Out of 11 crystals of three elements, we want the one with a minimum direct gap of 5.3 eV, within 0.2 eV. Candidates are calculated in turn with GLLB-SC, using GPAW. Before these calculations, the structures had been relaxed with PBEsol.

The mean atomic mass of each candidate is already known and listed here.

```json
[
  {"candidate": "TiSiO4 (Cmmm)", "mean atomic mass (u)": 23},
  {"candidate": "Ge5SnTe6 (Pm)", "mean atomic mass (u)": 104},
  {"candidate": "SnSiO4 (P2_1)", "mean atomic mass (u)": 35},
  {"candidate": "ScAlN2 (P4/mmm)", "mean atomic mass (u)": 25},
  {"candidate": "ZnCdTe2 (R3m)", "mean atomic mass (u)": 108},
  {"candidate": "Sr2AsBr (R-3m)", "mean atomic mass (u)": 83},
  {"candidate": "AlGa3O6 (R3)", "mean atomic mass (u)": 33},
  {"candidate": "CaMoO4 (I4_1/a)", "mean atomic mass (u)": 33},
  {"candidate": "Cd6SeS5 (Cm)", "mean atomic mass (u)": 76},
  {"candidate": "AlBN2 (R3m)", "mean atomic mass (u)": 16},
  {"candidate": "Si3GeO8 (P-4)", "mean atomic mass (u)": 24}
]
```

We can use what is known for crystals of three elements. In earlier results, those with a higher mean atomic mass mostly had a smaller minimum direct gap, so that is how we pick. We start with Cd6SeS5: 2.2 eV. Since that is too low, we choose CaMoO4, with a lower mean atomic mass of 33 u, and obtain 5.5 eV. The search stops with this crystal, since it is the one we were looking for.